At which biaxial strain in the (110) plane does the density of BaSrHf2O6 (P4/mmm) come to 7.998 g/cm³, within 0.010 g/cm³? Calculations with PBEsol in VASP are used to answer this. Runs can be performed at 0, +0.5, +1 and +1.5 %, and at no other setting.

The first run, at 0 %, gives 8.020 g/cm³. It is known that stretching a crystal usually lowers its density. As the value was too high, the search moved to +1 %, and the result was 7.915 g/cm³. The runs at 0 % and +1 % enclose the target, so the next run is placed at +0.5 %, yielding 7.967 g/cm³. The target of 7.998 g/cm³ falls between the results for 0 % and +0.5 %, which are neighbouring settings. Both results miss it by more than the tolerance. The nearest is 0 %, which gives 8.020 g/cm³. On a straight line between the two, the target corresponds to roughly +0.21 %.